## On the choice of shear strain between [001] and [110] that gives ZrHfO4 (P-4m2) a desired mean nearest-neighbour distance

This section follows a search for the shear strain between [001] and [110] that gives ZrHfO4 (P-4m2) a mean nearest-neighbour distance of 2.0638 Å, within 0.0005 Å, the mean nearest-neighbour distance being calculated with MACE-MPA-0+D3(BJ) in MACE 0.3.16. It should be kept in mind that the available settings are restricted to 0, +1.5, +3 and +4.5 %, and no calculation can be performed between or beyond them.

We begin at +1.5 %, where the calculation gives 2.0705 Å. As the result is too high and one run is not enough to tell the direction, we try +3 % next, which gives 2.0670 Å.

Drawing a straight line through the last two points, one expects the target near +4.4 %. The run at +4.5 %, the nearest setting to this, yields 2.0640 Å. The result falls within the tolerance of the target, and the search is complete after three runs.